For LuZrHf2 (P-6m2), the share of Lu replaced by Y was sought at which the lattice parameter a equalled 3.2258 Å to within 0.0010 Å. The lattice parameter a was calculated with PBEsol using VASP 6.6.1. The calculations were restricted to 0, 25, 50, 75 and 100 %, and no other settings were available.

The initial setting was 0 %, for which 3.2196 Å was obtained. Since the first run already lay at an end of the range and fell below the target, the remaining choices lay on a single side. The search moved to 25 %, where the result was 3.2263 Å. This value satisfied the tolerance set for the target, and the search finished after two runs in total. Interpolating between the runs, the setting for precisely 3.2258 Å was estimated at about 23.1 %.